Searching crystals that contain germanium for a wanted effective electron mass

Among 13 crystals that contain germanium, which one reaches an effective electron mass of 0.08 mₑ, within 0.01 mₑ? We calculate the effective electron mass with r2SCAN in GPAW 26.7.0, candidate by candidate.

The minimum direct gap of every candidate is known from earlier calculations. Here they are.

```
candidate,minimum direct gap (eV)
SiGeO4 (P-6m2),5.0
Si5GeP8 (Cc),0.8
GeClF (P4/nmm),3.3
ZrTiGe2O6 (Pmm2),2.5
GeC (zinc blende),3.8
ZnGeP2 (I-42d),1.6
SiGeSn2O8 (Imm2),2.5
Ge3N4 (Fd-3m),2.7
Sr2MgGe2O7 (P-42_1m),4.5
Ge2PbTe3 (Immm),0.5
SiGeSn2Se4S4 (C2),2.3
SiGeO4 (Imm2),5.0
HfGeO4 (I4_1/a),5.0
```

Among crystals that contain germanium, a larger minimum direct gap mostly goes with a larger effective electron mass. Earlier results show this. It guides which candidate to try next.

We calculate SiGeSn2O8 first. Its effective electron mass is 0.27 mₑ.

Above the target, so we move to a smaller minimum direct gap. Si5GeP8 (0.8 eV) yields 0.44 mₑ.

This goes against the rule of thumb: Si5GeP8 lies further from the target. The minimum direct gap alone does not decide the outcome. We go on. We are above the target. We pick a crystal with a smaller minimum direct gap. That is Ge2PbTe3, with 0.5 eV, and it gives 0.08 mₑ.

This crystal is the one sought. The search took three runs.